This search varies the biaxial strain in the (010) plane for YSc3InN5 (Cm). The target volume per atom is 11.884 Å³, within 0.010 Å³. Each run is a calculation with PET-OMAD-S in UPET 0.3.1. The choice of setting is limited to -1.5, -1, -0.5 and 0 %.

Run 1 is at 0 %. It gives 12.055 Å³. The value is too high. We know that stretching a crystal usually gives it more volume. So we move to −0.5 %. The result is 11.968 Å³. A linear estimate from the last two runs gives about −0.98 %. The run is made at −1 %, the nearest setting. Result: 11.882 Å³. This lies within the tolerance. The search is complete after three runs.